The effective hole mass of Mg2GeSnO6 (R3) is to be brought to 1.87 mₑ, within 0.01 mₑ, by choosing the biaxial strain in the (0001) plane. PBE calculations in VASP are used. The possible settings are -0.5, 0, +0.5 and +1 %. Values between them were not calculated.

The first run is made at 0 %. The result is 1.94 mₑ. The value is above the target. The direction is not yet known, so a second run follows at +0.5 %. The result is 2.01 mₑ.

By a linear estimate, the target lies at about -0.50 %. The run is made at -0.5 %, the nearest possible setting. It yields 1.88 mₑ. This is within the tolerance, and the search ended.